The task is to identify which of 9 crystals that contain lead has a formation energy within 0.07 eV/atom of 0.69 eV/atom, calculating the formation energy with optB88-vdW in VASP for one candidate at a time.

Values of mean nearest-neighbour distance from earlier calculations are available for all candidates and are shown in the following table.

\begin{tabular}{lrr}
\hline
candidate & structure & mean nearest-neighbour distance (Å) \\
\hline
HgPb2SeS2 & P-3m1 & 2.927 \\
SnPbC2 & P-4m2 & 2.236 \\
AlSiPbH & P3m1 & 2.107 \\
Pb3SeS2 & P-3m1 & 3.013 \\
PbC5 & P3m1 & 1.699 \\
Ni3Pb2S2 & R-3m & 2.370 \\
Co3Pb2S2 & R-3m & 2.345 \\
Pb2SeS & P4/mmm & 3.050 \\
GePb4C & P3m1 & 2.652 \\
\hline
\end{tabular}

Among crystals that contain lead, a larger mean nearest-neighbour distance has mostly gone with a lower formation energy in earlier results, and the search uses this as a guide.

First, Ni3Pb2S2 is calculated. Its formation energy is -0.43 eV/atom. That is too low, so a crystal with a smaller mean nearest-neighbour distance comes next: PbC5, with a mean nearest-neighbour distance of 1.699 Å. It gives 1.31 eV/atom. To bring the value down, AlSiPbH is chosen for its larger mean nearest-neighbour distance of 2.107 Å. It yields 0.19 eV/atom. Based on the results so far and the search rule, the wanted crystal should have a mean nearest-neighbour distance between 1.699 Å and 2.107 Å. None of the untried candidates lies in this range. The closest result was that of AlSiPbH, at 0.19 eV/atom.